Matching a wanted density of states near the Fermi level within crystals that contain platinum

The task is to pick out, from 8 crystals that contain platinum, one with a density of states near the Fermi level of 0.410 states/eV per atom within 0.010 states/eV per atom. The candidates are calculated singly with vdW-DF-cx in SIESTA 5.4.2. The crystal structures were relaxed beforehand with PBE+D3(BJ). The table gives the known mean atomic mass of each candidate.

\begin{tabular}{lrr}
\hline
candidate & structure & mean atomic mass (u) \\
\hline
PtTe2 & CdI2 type & 150.09 \\
VPtTe2Se2 & Cm & 109.86 \\
PtSnSe4 & C2/m & 104.95 \\
VPtSe4 & C2/m & 93.65 \\
NbPtSnS6 & Cm & 66.56 \\
TiPtTe4 & P2/m & 125.56 \\
VPt2Te2Se4 & P-3m1 & 112.47 \\
ZrPtSe4 & P-3m1 & 100.36 \\
\hline
\end{tabular}

We lean on earlier results for crystals that contain platinum, in which a higher mean atomic mass mostly goes together with a higher density of states near the Fermi level.

The search opens with VPtTe2Se2. Its density of states near the Fermi level is 0.499 states/eV per atom. To bring the value down to the target, we chose a crystal with a lower mean atomic mass, namely VPtSe4 at 93.65 u. The result is 0.411 states/eV per atom. With that, we have found the crystal we wanted, and no further candidates need checking.